Which share of Sb replaced by Bi gives GaSb (zinc blende) a maximum zone-centre vibration frequency of 209.30 cm⁻¹? We accept any result within 2.00 cm⁻¹. To find out, we run HSE06 calculations in the unnamed code. Only the following settings can be chosen for a run: 0, 25, 50, 75 and 100 %.

The first run is at 75 %. It gives 201.53 cm⁻¹. The target is higher than this. With only one run, the direction is unknown. So we also calculate at 100 %, which yields 192.13 cm⁻¹. From the last two runs, a linear estimate gives about 54 %. The nearest available setting is 50 %. It yields 210.57 cm⁻¹. This is within the tolerance. So the search stops here.